Calculations with optB88-vdW in CP2K are carried out at several values of the biaxial strain in the (001) plane until the density of WMo (CsCl type) lies within 0.030 g/cm³ of 14.394 g/cm³. Only the settings -1, 0, +1 and +2 % may be used for the runs.

A first run at 0 % gives 14.591 g/cm³. The search has so far produced a value that is too high. Because stretching a crystal usually lowers its density, it proceeds to +2 %, where the result is 14.214 g/cm³. The straight line through the two most recent results meets the target at about +1.0 %. The nearest possible setting is +1 %, and it gives 14.404 g/cm³. The result meets the target within the tolerance, and the search stops here, after three runs.